**Finding a crystal with a given density among crystals that contain sulfur**

This search looks among 10 crystals that contain sulfur for a density of 6.7 g/cm³ within 0.2 g/cm³. Candidates are taken one by one, and each is calculated with PBEsol in VASP.

Each candidate is listed with its mean atomic mass, which is known beforehand.

| candidate | mean atomic mass (u) |
|---|---|
| MgCdS2 (P3m1) | 50.21 |
| Pb10Te3Se3S4 (Amm2) | 141.00 |
| AlCuSeS (I2_12_12_1) | 50.39 |
| Zn4SeS3 (Pm) | 54.58 |
| Tl4SnS4 (P-43m) | 118.27 |
| Pb6SeS5 (C2/m) | 123.54 |
| Cd4TeSeS2 (Pm) | 90.04 |
| Mn4SeS3 (P3m1) | 49.36 |
| Zn3PtSiS2 (R-3m) | 69.06 |
| YTlS2 (P6_3/mmc) | 89.35 |

For crystals that contain sulfur, earlier results suggest that the density is mostly higher where the mean atomic mass is higher. We use this as a guide.

Pb10Te3Se3S4 is the first candidate. Its result is 8.1 g/cm³. The value is too high. Tl4SnS4, whose mean atomic mass is lower at 118.27 u, comes next and gives 6.9 g/cm³. That is within the tolerance, so the search ends with this crystal.